The aim was to find the biaxial strain in the (100) plane that brings the in-plane stress of ZrTi3Si4 (Cmc2_1) to -4.235 GPa, within a tolerance of 0.900 GPa, on the basis of r2SCAN calculations carried out in the unnamed plane-wave code. Runs can be carried out only at -3, -1.5, +1.5 and +3 %, with no intermediate settings.

The search starts at +3 % with a result of 7.496 GPa. So far the value is too high. It is known that more stretching needs more tensile stress, and the search therefore continues with +1.5 %, for which we obtain 4.000 GPa.

The linear estimate based on the last two runs is about -2.0 %, and the closest setting that can be used, -1.5 %, gives -4.563 GPa. This agrees with the target of -4.235 GPa within the tolerance, and the search therefore ends here.